Minimum direct gap of SiO2 (I-42d) as a function of strain along [001] under uniaxial stress

We search for the strain along [001] under uniaxial stress that brings the minimum direct gap of SiO2 (I-42d) to 5.880 eV within 0.004 eV, using WC in ABINIT. A prior PBEsol relaxation fixes the structures used here. The setup permits calculations at -2, -1, 0, +1 and +2 % and at no other settings.

At 0 %, the first run yields 5.931 eV. Too high. Since one point does not fix the direction, a second run at +1 % follows and yields 5.907 eV. The linear estimate from the last two runs puts the target near +2.1 %. We run the closest setting, +2 %, and get 5.879 eV. That meets the target of 5.880 eV within the tolerance, and the search stops.